Here the question is which of 12 crystals that contain molybdenum has a transverse speed of sound of 2.4 km/s, within 0.1 km/s. To answer it, I calculate the transverse speed of sound with PBEsol in the unnamed code, one crystal at a time.

The following list shows the mean atomic mass of all candidates, which is available before the search begins.

| candidate | mean atomic mass (u) |
|---|---|
| VMoSi4 (C2/m) | 43.2 |
| MoP2 (Cmc2_1) | 52.6 |
| Ta5CoMo4 (P4/mmm) | 134.7 |
| Ni2Mo (Immm) | 71.1 |
| HfWMoC3 (P3m1) | 82.4 |
| TaWMo2N4 (Pmm2) | 76.6 |
| Co2RuMo (P4/mmm) | 78.7 |
| TaNbMoC3 (I4mm) | 67.6 |
| MoGeO2 (R-3m) | 50.1 |
| VMo3 (Immm) | 84.7 |
| TaMo2 (I4/mmm) | 124.3 |
| AgPtMo2 (Pmm2) | 123.7 |

Among crystals that contain molybdenum, a higher mean atomic mass mostly goes with a lower transverse speed of sound, as earlier results show. This tells me which candidate to try.

First I calculate TaMo2, which gives 3.0 km/s. That is too high, so I turn to a crystal with a higher mean atomic mass: Ta5CoMo4, whose mean atomic mass is 134.7 u. It gives 2.4 km/s. So this is the crystal the search was after, and I stop here.